# Sc2GaN3 (P-3m1): finding the share of Ga replaced by In that gives the wanted band gap

We look for the share of Ga replaced by In at which the band gap of Sc2GaN3 (P-3m1) reaches 1.04 eV, within 0.01 eV, and answer this with PBE calculations in VASP. We restrict the search to 0, 33.3, 66.7 and 100 %, since the setup allows runs at these settings only.

The first run, at 33.3 %, gives 0.93 eV. We are below the target, but one result cannot show the direction. A second run at 0 % gives 0.81 eV. A linear estimate from the last two runs puts the target near 64 %. We run the nearest available setting, 66.7 %, and get 0.98 eV. A straight line through the last two runs reaches the target at about 90 %. The nearest available setting is 100 %, and it gives 1.03 eV. This lies within the tolerance, and the search closes after four runs.